## Target volume per atom among crystals of space group P3m1

Task: find which of 13 crystals of space group P3m1 has a volume per atom of 33.57 Å³, within 1.00 Å³. The volume per atom is calculated for one candidate at a time with r2SCAN+rVV10 in VASP.

Known mean atomic mass for all candidates:

```
candidate,mean atomic mass (u)
YScAlN3,34
TiNbCN,42
CdGeSe,88
BiTeI,154
Si4Ge5Pb2C,75
AlIn3As4,84
SbTeI,125
Ga2SbAs,84
GaB5AsN5,22
AsTeI,110
Si2Ge2SnC,55
MgZrGe2O5,38
Mg2IBr3,69
```

In earlier results on crystals of space group P3m1, mean atomic masses and volumes per atom mostly rise together, a higher mean atomic mass going with a larger volume per atom. The search relies on this. Starting with CdGeSe, the result is 22.53 Å³. This is too low, so the next candidate has a higher mean atomic mass: SbTeI, with 125 u. It gives 36.54 Å³. The last two results give a linear estimate of about 117 u for the mean atomic mass, so AsTeI, at 110 u, is next. It gives 32.00 Å³. The search ended without a match. Based on the results so far and the search rule, the wanted crystal should have a mean atomic mass between 110 u and 125 u, but no untried candidate falls in that range. The closest result was that of AsTeI, at 32.00 Å³.